## Lattice parameter a of Sr2HfNbO6 (P4/mmm) as a function of pressure

This search determines the pressure that brings the lattice parameter a of Sr2HfNbO6 (P4/mmm) to 4.01 Å (tolerance 0.01 Å). Each run is an r2SCAN+D3(BJ)-ATM calculation in the unnamed plane-wave code. Runs are available only at 0, 3, 6 and 9 GPa.

Run 1 at 0 GPa: 4.07 Å. The current value is too high, and pressure usually shortens the lattice parameters. This points to 6 GPa as the next setting. It gives 4.03 Å. From the last two runs, a straight line places the target at roughly 9.0 GPa, so the nearest available setting, 9 GPa, is run next and gives 4.01 Å. The result matches the target of 4.01 Å within the tolerance, so the search stops after three runs.